Which of 12 films with (11-20) faces has an electron affinity of 1.7 eV, within 0.1 eV? We calculate the electron affinity one candidate at a time with PBE0@PBE in GPAW. All structures come from a prior relaxation with PBEsol. Earlier calculations give the band gap for every candidate, as the following table shows.

| candidate | crystal structure | film | band gap (eV) |
|---|---|---|---|
| Cd2PI(11-20) | P3m1 | 10.9 Å | 2.4 |
| GaN(11-20) | wurtzite | 4.8 Å | 3.3 |
| LiAgCl2(11-20) | R-3m | 5.6 Å | 4.5 |
| AgAuI2(11-20) | R3m | 4.6 Å | 3.3 |
| CdS(11-20) | wurtzite | 6.2 Å | 3.7 |
| BeO(11-20) | wurtzite | 8.1 Å | 8.3 |
| NaSbTe2(11-20) | R-3m | 10.9 Å | 1.6 |
| LiAlO2(11-20) | R-3m | 7.0 Å | 5.7 |
| ZnSe(11-20) | wurtzite | 4.0 Å | 4.5 |
| Zn3SeS2(11-20) | P3m1 | 5.8 Å | 4.0 |
| K4ZnAs2(11-20) | R-3m | 14.2 Å | 1.6 |
| Al2SbAs(11-20) | P3m1 | 4.2 Å | 3.0 |

Earlier results for films with (11-20) faces suggest a rule of thumb. If the band gap is larger, the electron affinity is mostly smaller, and this steers the search.

We begin with BeO(11-20) and obtain an electron affinity of 0.7 eV.

The value falls short, and LiAlO2(11-20) (band gap 5.7 eV, which is smaller) comes next, giving 1.7 eV.

This is the crystal we look for, and no further candidates are needed.